This search covers 11 films with (11-20) faces. We seek an electron affinity of 1.04 eV within 0.10 eV. Each candidate is calculated in turn with SCAN in VASP. Before these calculations, all structures had been relaxed with PBE.

Earlier calculations provide the following values of band gap.

```
candidate        crystal structure                     film  band gap (eV)
SiC(11-20)                   P-6m2                   10.8 Å            0.8
ScAlN2(11-20)                 P3m1                   10.0 Å            2.6
Ge2PbTe3(11-20)                  –  13 Å, Pb at the surface            0.5
AlInSbAs(11-20)                R3m                    6.6 Å            0.5
CsNaCl2(11-20)                R-3m                    6.7 Å            4.7
CdSiN2(11-20)                  R3m                    9.5 Å            0.5
CdHgTeSe(11-20)                R3m                    9.1 Å            1.1
GeTe(11-20)                      –  13 Å, Ge at the surface            0.7
LaLuO3(11-20)                    –   8 Å, La at the surface            3.3
Mg2PBr(11-20)                  R3m                    4.2 Å            2.2
Al2PN(11-20)                  P3m1                    3.5 Å            2.9
```

For films with (11-20) faces, band gap and electron affinity mostly move in opposite directions in earlier results. A larger band gap therefore suggests a smaller electron affinity.

A first calculation, for Al2PN(11-20), gives 3.01 eV. Since the value is too high, we try CsNaCl2(11-20). Its band gap of 4.7 eV is larger. The result is 1.06 eV. The tolerance is met. The search is complete after two runs.